Problem: at which biaxial strain in its plane does the band gap of ZnCl2 (single layer) reach 4.65 eV, within 0.01 eV? I answer this with revPBE calculations in FLEUR. The geometries come from a prior relaxation with PBE. I can only carry out calculations at -2, -1, 0, +1 and +2 % and at no other setting.

At +2 % I obtain 4.46 eV.

Starting from the extreme setting gave a value that is too low, so I move inward to +1 %. The result is 4.54 eV.

The straight line through the last two runs crosses the target at about −0.4 %. I therefore calculate at 0 %, the nearest setting, which yields 4.60 eV.

I draw a straight line through the last two results. It meets the target near −0.8 %, so I run at −1 %, the closest setting, and get 4.65 eV.

This satisfies the tolerance, so no further run is needed.